# Which biaxial strain in the (110) plane brings Mn2Co2N (P4/mmm) to the wanted net spin moment per atom

You wanted to know at which biaxial strain in the (110) plane Mn2Co2N (P4/mmm) has a net spin moment per atom of 1.185 μB, to within 0.008 μB. I ran AM05 in VASP at several settings to find out. The crystal structures were relaxed with PBEsol before these calculations. Only -2, -1, 0, +1 and +2 % are available as settings for these runs.

First I tried 0 % and got 1.266 μB.

The value was above the target, so I added a run at -1 % to see the direction. That gave 1.208 μB.

Moving further in the same direction, to -2 %, gave 1.167 μB.

Neither of the adjacent settings -2 % and -1 % gets within the tolerance, although 1.185 μB lies between what they give. The best of them is -2 %, with 1.167 μB. By linear interpolation the target would be reached at about -1.6 %, which is not one of the available settings.

Below is a table of all the runs described above, in the order I made them.

```
strain (%)  net moment per atom (μB)
0                              1.266
-1                             1.208
-2                             1.167
```